**Finding the biaxial strain in the (110) plane at which TiN (rock salt) reaches a given density**

Our task is to locate the biaxial strain in the (110) plane that brings the density of TiN (rock salt) to 5.513 g/cm³, within 0.020 g/cm³, by means of PBEsol calculations in VASP. The admissible settings for a run are -2, -1, 0, +1 and +2 %. No other values can be treated.

Starting at +1 %, we obtain 5.446 g/cm³.

Because stretching a crystal usually lowers its density, a result that is too low tells us on which side of the current setting to look. The next run uses −1 % and yields 5.598 g/cm³.

A linear estimate from the last two results places the target near +0.1 %. We therefore run at 0 %, the nearest setting available, and obtain 5.522 g/cm³.

This lies within the tolerance of the target, and the search ends here after three runs.